We want to find the biaxial strain in the (001) plane at which NaAlSi2O6 (C2/c) has a density of 3.298 g/cm³, to within 0.008 g/cm³. The calculations use r2SCAN in VASP. Calculations can be done at -1.5, -0.75, 0, +0.75 and +1.5 % and at no other settings.

We start at 0 % and get 3.340 g/cm³. We are too high at the moment. Recall that stretching a crystal usually lowers its density. Following that, we try +1.5 % next, which gives 3.266 g/cm³.

From a linear estimate, the target should lie near +0.85 %. The closest setting available is +0.75 %, giving 3.303 g/cm³. That is within the tolerance, so the search ends here after three runs.

Here are all of these runs together, in the order in which we did them.

| strain (%) | density (g/cm³) |
|---|---|
| 0 | 3.340 |
| 1.5 | 3.266 |
| 0.75 | 3.303 |